The question: at which biaxial strain in the (010) plane does the maximum zone-centre phonon frequency without LO shift of SnBr2F2 (Cmmm) reach 382 cm⁻¹, within 10 cm⁻¹? Calculations with r2SCAN+D3(BJ) in the unnamed code answer it. Runs are available only at -2.4, -1.2, 0, +1.2 and +2.4 %.

The first run, at 0 %, gives 433 cm⁻¹. This value is too high. One run does not show which way to go. So a second run is made at +2.4 %, and it gives 339 cm⁻¹. Draw a straight line through the last two results. It meets the target near +1.3 %. We run the nearest setting, +1.2 %, and get 385 cm⁻¹. That result is close enough to the target of 382 cm⁻¹. The search stops here.